Question: at which biaxial strain in the (110) plane does AlNi (CsCl type) reach a mean nearest-neighbour distance of 2.4257 Å, to within 0.0040 Å? The answer comes from MS2 calculations run in VASP. Keep in mind that results exist only at -3, -2, -1 and 0 %.

The first run, at -1 %, gives 2.4510 Å.

The value so far is too high. Since stretching a crystal usually moves its atoms apart, the next setting to try is -2 %, which gives 2.4263 Å.

The run at -2 % gives 2.4263 Å, close enough to 2.4257 Å. That took two runs in total.